# Among crystals that contain boron, a crystal with the wanted formation energy

This search covers 12 crystals that contain boron and looks for a formation energy of -0.434 eV/atom within 0.030 eV/atom, using revPBE as implemented in GPAW for one candidate after another.

The table below lists the volume per atom of each candidate, taken from earlier calculations.

| candidate | volume per atom (Å³) |
|---|---|
| InBAsP (R3m) | 20.3 |
| B2SbAs (P3m1) | 16.3 |
| GaBAs2 (R3m) | 19.1 |
| Al2GaB3P3N3 (P31m) | 12.0 |
| W2SiB (P-6m2) | 13.3 |
| ScB2 (P6/mmm) | 10.2 |
| B2PN (P3m1) | 9.0 |
| HfTiB2 (Pmc2_1) | 12.1 |
| MgNi3B (Pm-3m) | 11.8 |
| GaBP2 (P3m1) | 16.6 |
| AlGa2B3P3N3 (P31m) | 12.2 |
| B6AsP2N3 (P31m) | 9.3 |

Earlier results tell us that for crystals that contain boron, the formation energy is mostly higher when the volume per atom is larger. That guides the choice here.

1. For Al2GaB3P3N3, the first candidate, the formation energy is -0.542 eV/atom.
2. Since we fell short, we look for a larger volume per atom. AlGa2B3P3N3, at 12.2 Å³, gives -0.424 eV/atom.

This is close enough to the target of -0.434 eV/atom, and the search ends with this crystal after two runs.